The task is to find the biaxial strain in the (001) plane that brings the volume per atom of InCu7O4 (C2/m) to 14.09 Å³. A deviation of up to 0.01 Å³ is accepted. We use r2SCAN in the unnamed code. We can compute results at -3, -2, -1 and 0 %, and at no other setting.

We start at 0 %. The result is 14.14 Å³. A value that is too high calls for a change of setting. Since stretching a crystal usually gives it more volume, the change went toward −2 %. This gave 14.04 Å³. By a linear estimate from the last two runs, the target lies near −1.0 %. The closest setting is −1 %. Its result is 14.09 Å³. This matches the target within the tolerance, so the search ends after three runs.